The aim is to find, among 12 crystals of three elements, one with a band gap of 17.4 eV within 0.5 eV. Candidates are calculated one at a time with Hartree–Fock in the unnamed plane-wave code.

Known values of the mean atomic mass for the candidates are as follows.

```
candidate         structure  mean atomic mass (u)
KMgF3      cubic perovskite                 24.08
LaAlO3     cubic perovskite                 42.78
BaZrO3     cubic perovskite                 55.31
BaSnO3     cubic perovskite                 60.81
KZnF3      cubic perovskite                 32.29
CsPbBr3    cubic perovskite                115.96
MgO2H2                P-3m1                 11.66
CsPbI3     cubic perovskite                144.16
CaZnF4               I4_1/a                 30.24
SrMgF4               Cmc2_1                 31.32
ZnAl2O4              spinel                 26.19
Cs2HfI6               Fm-3m                133.97
```

Within crystals of three elements, earlier data show that crystals with a higher mean atomic mass mostly have a smaller band gap. This is used to direct the search.

1. The calculation for CaZnF4, the first candidate, gives a band gap of 18.0 eV.
2. As the value is above the target, KZnF3 is tried next, having a higher mean atomic mass (32.29 u). It yields 17.2 eV.

This crystal fulfils the requirement. No further candidates are examined.